# Crystals of space group I-42m screened for a target bulk modulus

Which of the 11 crystals of space group I-42m reaches a bulk modulus of 61.41 GPa, within 4.00 GPa? The candidates are calculated in turn with PBEsol, using GPAW.

The table below lists the mean nearest-neighbour distance of every candidate, taken from earlier calculations.

| candidate | mean nearest-neighbour distance (Å) |
|---|---|
| Rb2ScInSe4 | 2.80 |
| Mg2AlCuS4 | 2.32 |
| Cd4TeSeS2 | 2.58 |
| Al4SeCN2 | 2.00 |
| In2CdSiAs4 | 2.47 |
| GaInTl2Se4 | 2.69 |
| B4Sb2AsP | 2.07 |
| Cs2GaInSe4 | 2.73 |
| SrLi2GeS4 | 2.39 |
| MgCd2HgSe4 | 2.60 |
| Mg2AlCuSe4 | 2.45 |

Earlier results for crystals of space group I-42m show that those with a larger mean nearest-neighbour distance mostly have a lower bulk modulus. This guides the choice of the next candidate. The search opens with Rb2ScInSe4. Its bulk modulus is 22.93 GPa. This is too low, so a crystal with a smaller mean nearest-neighbour distance is chosen next: Cd4TeSeS2, with a mean nearest-neighbour distance of 2.58 Å. It gives 53.98 GPa. According to a straight line through the last two points, the target lies at a mean nearest-neighbour distance of about 2.53 Å. The remaining candidate closest to this is In2CdSiAs4 (2.47 Å), giving 61.83 GPa. Since this is within the tolerance, this crystal is the one that was looked for.